# Targeting a given minimum direct gap within crystals of three elements

The search covers 13 crystals of three elements, with the aim of finding a minimum direct gap of 0.86 eV (tolerance 0.20 eV). Candidates were calculated one after another with LAK in VASP 6.6.1. Atomic positions and cell parameters were taken from earlier relaxations with PBEsol.

The mean atomic mass of each candidate, known beforehand, is listed below.

\begin{tabular}{lrr}
\hline
candidate & structure & mean atomic mass (u) \\
\hline
CaZn2Sb2 & P-3m1 & 82.9 \\
HgCdSe2 & P3m1 & 117.7 \\
Sc2InN3 & P-3m1 & 41.1 \\
HfSiO4 & C2 & 45.1 \\
NaZnP & P4/nmm & 39.8 \\
GaIn7N8 & P3m1 & 61.6 \\
Si5Ge2C3 & C2 & 32.2 \\
Cs3Sb2Cl9 & P321 & 68.7 \\
ScTlSe2 & R-3m & 101.8 \\
Si2GeN4 & P2\_1/m & 26.4 \\
ScAlN2 & R-3m & 25.0 \\
AuSbO2 & R-3m & 87.7 \\
MgPt3O6 & Cmmm & 70.6 \\
\hline
\end{tabular}

For crystals of three elements, earlier results indicate that the minimum direct gap tends to be smaller when the mean atomic mass is higher. This was used to select the next candidate.

1. The calculation for ScAlN2, taken first, yields 3.30 eV.
2. The value lies above the target. MgPt3O6, whose mean atomic mass is higher at 70.6 u, was calculated next and gives 0.59 eV.
3. A straight line through the last two points reaches the target at a mean atomic mass of about 66.1 u. Among the candidates not yet calculated, Cs3Sb2Cl9 (68.7 u) is closest and yields 2.70 eV.

The search ended without a match. From the results obtained and the selection rule, the target crystal is expected to have a mean atomic mass between 68.7 u and 70.6 u, but none of the untried candidates falls in this interval. The closest value was obtained for MgPt3O6, at 0.59 eV.